**A crystal with a chosen formation energy among crystals that contain indium**

Finding which of the 9 crystals that contain indium has a formation energy of −0.5109 eV/atom, within 0.0700 eV/atom, meant calculating the candidates one after the other, which I did with r2SCAN in VASP 6.6.1.

Below is a table of the candidates with their mean atomic mass, known in advance.

| candidate | structure | mean atomic mass (u) |
|---|---|---|
| InAgRe2 | P4/mmm | 148.78 |
| In4Ag3Sn | P4mm | 112.70 |
| ScInN2 | Pmmn | 46.95 |
| GaIn5As5N | P3m1 | 86.04 |
| Al3InAs2N2 | P-4m2 | 46.70 |
| In4Au3Sn | P4mm | 146.11 |
| Sc5InN6 | Cmmm | 35.30 |
| AlIn2RuO6 | R-3 | 45.37 |
| Al3In3AsP5 | Cm | 54.60 |

Earlier results for crystals that contain indium show that those with a higher mean atomic mass mostly have a higher formation energy, and I used this to guide the choice.

My first choice was Al3InAs2N2, and its formation energy turned out to be −0.6732 eV/atom.

This was too low, which called for a higher mean atomic mass. I chose Al3In3AsP5 at 54.60 u, and the result was −0.5273 eV/atom.

That makes this crystal the one being looked for, and the search stops here.